Finding a crystal with a chosen formation energy among crystals that contain aluminium

The question is which of 10 crystals that contain aluminium has a formation energy of -0.60 eV/atom, within 0.05 eV/atom. I calculate the formation energy for one candidate at a time with LAK in VASP. Earlier calculations give the following mean nearest-neighbour distance for the candidates.

```json
[
  {"candidate": "CaAl2C2", "structure": "P-3m1", "mean nearest-neighbour distance (Å)": 2.19},
  {"candidate": "Y6Al2N", "structure": "Fm-3m", "mean nearest-neighbour distance (Å)": 2.61},
  {"candidate": "Sc3AlO", "structure": "Pm-3m", "mean nearest-neighbour distance (Å)": 2.39},
  {"candidate": "Al2Ga3InN6", "structure": "P31m", "mean nearest-neighbour distance (Å)": 1.94},
  {"candidate": "ScAl2InO6", "structure": "P-3m1", "mean nearest-neighbour distance (Å)": 1.93},
  {"candidate": "YAl2", "structure": "cubic Laves", "mean nearest-neighbour distance (Å)": 2.95},
  {"candidate": "AlWCO", "structure": "P3m1", "mean nearest-neighbour distance (Å)": 1.91},
  {"candidate": "Al6Ni2Ru", "structure": "P-3m1", "mean nearest-neighbour distance (Å)": 2.46},
  {"candidate": "Al4GaSb4As", "structure": "Cm", "mean nearest-neighbour distance (Å)": 2.63},
  {"candidate": "Al3BN4", "structure": "P3m1", "mean nearest-neighbour distance (Å)": 1.77}
]
```

I guide the choice by a trend seen in earlier results for crystals that contain aluminium: those with a larger mean nearest-neighbour distance mostly have a higher formation energy.

My first calculation is for Sc3AlO. It gives -1.53 eV/atom.

The value is below the target. I move to YAl2, whose mean nearest-neighbour distance is larger (2.95 Å), and obtain -0.59 eV/atom.

With this crystal the target is met, and I end the search after two runs.